### Matching a target minimum direct gap within crystals that contain aluminium

We search 16 crystals that contain aluminium for a minimum direct gap of 0.9 eV, within 0.1 eV, with one PBE+D3(BJ) calculation in GPAW per candidate. The structures had been relaxed with PBEsol before these calculations.

Each candidate's mean atomic mass, already known, is listed in the table.

\begin{tabular}{lr}
\hline
candidate & mean atomic mass (u) \\
\hline
AlGaIn2O6 (P-6m2) & 42.2 \\
Al2Ga3InP6 (P-4m2) & 47.0 \\
Al2Ga4As5P (P3m1) & 61.5 \\
MgAlGa3CdS8 (R3m) & 45.0 \\
Al2O3 (R-3c) & 20.4 \\
AlGa2Sb3 (I-4m2) & 88.6 \\
Al4Sb3As (I-42m) & 68.5 \\
AlInO3 (R32) & 38.0 \\
AlGa2As2P (C2) & 57.9 \\
AlInP2 (R3m) & 50.9 \\
Al2In2SbP3 (Cmm2) & 62.3 \\
Al2SbAs (P-4m2) & 62.7 \\
AlGaInSb3 (Imm2) & 96.1 \\
Al2SbP (P3m1) & 51.7 \\
MgAlGa3CdSe8 (R3m) & 71.8 \\
Al2GaInSe6 (Pm) & 71.2 \\
\hline
\end{tabular}

Since earlier results for crystals that contain aluminium show that a higher mean atomic mass mostly goes with a smaller minimum direct gap, the choice follows this trend. The search begins with Al4Sb3As, with a minimum direct gap of 1.1 eV. This is too high, so a crystal with a higher mean atomic mass follows: Al2GaInSe6 (71.2 u), which gives 0.9 eV. This is the crystal sought, and the search ends.